The aim is to find, among 12 crystals with the fluorite structure, a crystal whose lattice parameter a is 5.86 Å to within 0.09 Å. Candidates were calculated one after another using LDA in VASP 6.6.1. For every candidate, the mean atomic mass is known beforehand and given below.

```
candidate,mean atomic mass (u)
MgI2,92.7
CoSi2,38.4
ZrO2,41.1
NbH2,31.6
MgH2,8.8
SiTe2,94.4
GeSn2,103.3
PbF2,81.7
HfO2,70.2
CdF2,50.1
CeO2,57.4
BaF2,58.4
```

Among crystals with the fluorite structure, a higher mean atomic mass has in earlier results mostly gone together with a larger lattice parameter a, and the search makes use of this. The search begins with CoSi2, which gives 5.28 Å. As the result falls short of the target, the search moves to a higher mean atomic mass. The next candidate, CeO2 (57.4 u), yields 5.36 Å. To raise the result, a candidate with a higher mean atomic mass is needed. HfO2, at 70.2 u, gives 4.98 Å. With HfO2, the result departed from the target despite the rule of thumb. Other factors besides the mean atomic mass evidently play a part, and the search goes on. To raise the result, a candidate with a higher mean atomic mass is needed. SiTe2, at 94.4 u, gives 6.80 Å. The last two results define a straight line. It reaches the target at a mean atomic mass of about 81.9 u. Among those left, PbF2 is closest, at 81.7 u, and gives 5.81 Å. This is the crystal that was looked for, and the search concludes after five runs.